Target for GaCuO2 (R-3m): volume per atom of 10.728 Å³, tolerance 0.008 Å³. The setting varied is strain along [0001] under uniaxial stress. Calculations use LDA in CP2K. We can compute at 0, +1.2, +2.4 and +3.6 %, and at no setting in between.

At +2.4 % the result is 10.826 Å³. As stretching a crystal usually gives it more volume, a value that is too high calls for a step toward +1.2 %. That run gives 10.774 Å³. A straight line through the last two runs reaches the target near +0.1 %. Nearest available setting 0 % gives 10.729 Å³. That meets the target of 10.728 Å³ within tolerance. Search closed after three runs.

Runs so far, in the order they were carried out:

| strain (%) | volume per atom (Å³) |
|---|---|
| 2.4 | 10.826 |
| 1.2 | 10.774 |
| 0 | 10.729 |